## Adjustment of strain along [010] under uniaxial stress to set the minimum direct gap of Al3Ga3As2P4 (Pmm2)

Calculations with HSE06@PBE in GPAW 26.7.0 were used to find the strain along [010] under uniaxial stress giving Al3Ga3As2P4 (Pmm2) a minimum direct gap of 1.984 eV, within 0.010 eV. Relaxation of the structures had been done with PBE, ahead of the calculations listed here. Only the settings -1, 0, +1 and +2 % were available for the runs.

A first run at 0 % gave 2.227 eV. Too high so far. One run alone could not show the direction, and a second was made at +1 %, with 2.100 eV.

From the last two runs, a linear estimate pointed to about +1.9 %. At +2 %, the nearest setting available, the result was 1.979 eV. That met the target of 1.984 eV within the tolerance, so the search stopped.